This section looks for the pressure that gives BaSi (Cmcm) a density of 4.697 g/cm³, allowing a tolerance of 0.009 g/cm³. The calculations were carried out with PBEsol in SIESTA. The calculations were limited to the settings 0, 0.5, 1 and 1.5 GPa. Any answer therefore refers to one of these values rather than to a point in between.

I started at 1 GPa, which gives 4.647 g/cm³.
It is known that pressure raises the density. As the result up to this point was too low, this pointed towards 1.5 GPa, which gave 4.703 g/cm³.
This is close enough to 4.697 g/cm³ to meet the tolerance, and so the search ended.